Finding the biaxial strain in the (010) plane that sets the mean nearest-neighbour distance of Nb2Al3CuRu4 (Amm2)

We wish to know the biaxial strain in the (010) plane at which the mean nearest-neighbour distance of Nb2Al3CuRu4 (Amm2) comes to 2.5667 Å, give or take 0.0020 Å. Calculations with PET-MAD-S 1.6, carried out in UPET, will settle the question. The calculations can be carried out only at the following settings: -1.6, -0.8, 0, +0.8 and +1.6 %.

The first run, at +1.6 %, gives 2.6118 Å. It is known that stretching a crystal usually moves its atoms apart. With the present result too high, that points us towards 0 %, and the calculation there gives 2.5892 Å. A straight line through the last two runs reaches the target at about -1.59 %. The nearest available setting is -1.6 %, which gives 2.5668 Å. We are within the tolerance, so the search is complete.